A hunt through crystals of four elements for a given volume per atom

The task: find, among 8 crystals of four elements, a crystal whose volume per atom comes within 0.6 Å³ of 29.1 Å³. VASP 6.6.1 computes one candidate after the other with PBEsol. The search can draw on the mean atomic mass, known for all candidates and listed below.

```
candidate             mean atomic mass (u)
InFe2AgTe4 (I-42m)                  105.60
AlIn2AsN2 (Cm)                       59.93
MgZnSeS (Cc)                         50.18
Ca2TiSiO6 (P4/mmm)                   25.21
Cs2HfPCl (P-6m2)                    102.15
SrHf2PbO6 (P4_2/mcm)                 74.78
RbYCdN2 (P-4m2)                      62.96
K2NaInF6 (Fm-3m)                     33.00
```

Earlier results for crystals of four elements show that those with a higher mean atomic mass mostly have a larger volume per atom as well. This trend guides the choice of candidates.

1. For MgZnSeS, the first candidate, the calculation returns 22.5 Å³.
2. To raise the value, we try SrHf2PbO6, with a mean atomic mass of 74.78 u, which is higher. It returns 13.5 Å³.
3. SrHf2PbO6 goes the wrong way, which shows that the mean atomic mass alone does not decide the outcome. We carry on. To raise the value, we try InFe2AgTe4, with a mean atomic mass of 105.60 u, which is higher. It returns 28.8 Å³.

This is the crystal the search is after, found after three runs.